# Selection of a crystal with a required band gap from crystals of space group R-3

From a set of 13 crystals of space group R-3, a crystal with a band gap of 0.782 eV (tolerance 0.100 eV) is sought. The calculations are carried out with r2SCAN in VASP, for one candidate at a time. The table below gives the known mean atomic mass for every candidate.

```
candidate	mean atomic mass (u)
Lu4Ti3O12	54
MgNi4S6	41
SiSn3O8	43
KSbO3	42
Al2O3	20
Zr3CN	60
Y3Pd4	99
Y3Pt4	150
LiAsH6	11
La2MnGaO6	50
Li2MoGeSe6	66
La2FeBiO6	64
VCuO3	32
```

Previous results for crystals of space group R-3 suggest that the band gap is mostly smaller when the mean atomic mass is higher, and the candidates are chosen accordingly.

Calculated first, Al2O3 gives a band gap of 6.924 eV. That is too high, so the next candidate has a higher mean atomic mass: Y3Pt4, at 150 u. It gives 0.000 eV. With the value too low, Li2MoGeSe6 is chosen next for its lower mean atomic mass of 66 u. The calculation returns 0.000 eV. This lies below the target. With its lower mean atomic mass of 54 u, Lu4Ti3O12 is calculated next and gives 3.126 eV. A straight line through the last two results puts the target at a mean atomic mass of about 63 u. Among the remaining candidates, La2FeBiO6 comes nearest, with 64 u, and it gives 0.739 eV. With this result inside the tolerance, the crystal sought has been found after five runs.